We wanted to find the biaxial strain in the (001) plane at which the mean nearest-neighbour distance of LaS (rock salt) came to 2.8794 Å, within 0.0030 Å, and answered this with PBEsol calculations in the unnamed code. Runs could be carried out only at -2.4, -1.6, -0.8 and 0 %, so the search was restricted to these settings.

A first run was made at 0 %. It gave 2.9029 Å.
The result so far was too high. Since stretching a crystal usually moves its atoms apart, the next run used -1.6 %, which gave 2.8564 Å.
The linear estimate from the last two runs was about -0.81 %. The closest setting available was -0.8 %, and it gave 2.8796 Å.
This was within the tolerance of the target, and the search ended after three runs.